### Setting biaxial strain in the (110) plane for a target density in TiN (rock salt)

This entry seeks the biaxial strain in the (110) plane at which TiN (rock salt) has a density of 5.325 g/cm³. A deviation of 0.010 g/cm³ is accepted. The runs use PBE in VASP. Runs are available only at the following settings: -1, 0, +1 and +2 %.

Starting at 0 % gives a value of 5.357 g/cm³. The value so far is too high. It is known that stretching a crystal usually lowers its density. The next setting is chosen on the side this points to. That setting is +1 %. It gives 5.283 g/cm³. No available setting meets the target of 5.325 g/cm³. The two neighbouring settings 0 % and +1 % bracket it. Both results fall outside the tolerance. The nearest is 0 %, which gives 5.357 g/cm³. Linear interpolation puts the target near +0.4 %.